### Biaxial strain in the (001) plane as a handle on the density of Al2Ni9Pd (P4/mmm)

So, for Al2Ni9Pd (P4/mmm), we're looking for the biaxial strain in the (001) plane where the density comes out at 8.52 g/cm³, within 0.01 g/cm³. Each run is a PET-OMat-S calculation in UPET. Here the choice is fixed in advance: a run is possible at -3, -2, -1 and 0 % and at no other setting.

At 0 %, the first calculation comes out at 8.30 g/cm³. Here is the reasoning. The value is too low, and stretching a crystal usually lowers its density. Following that, we pick -2 % and get 8.44 g/cm³. Drawing a straight line through these two points, the target falls at roughly -3.1 %. We go to -3 %, the closest setting we can use, and get 8.51 g/cm³. So we are within the tolerance of the target and can stop here.